Maximum zone-centre phonon frequency without LO shift of Sc2InN3 (P-3m1) as a function of biaxial strain in the (0001) plane

We search for the biaxial strain in the (0001) plane that brings the maximum zone-centre phonon frequency without LO shift of Sc2InN3 (P-3m1) to 614 cm⁻¹ within 3 cm⁻¹, using PBE in VASP. We can run calculations only at -2.4, -1.2, 0, +1.2 and +2.4 %.

The search begins at -2.4 %, which gives 630 cm⁻¹.

The search opens at the extreme end of the range, and the result there is too high. That leaves settings on one side only. We run -1.2 % next and obtain 615 cm⁻¹. This is close enough to 614 cm⁻¹ to meet the tolerance, so no further runs follow.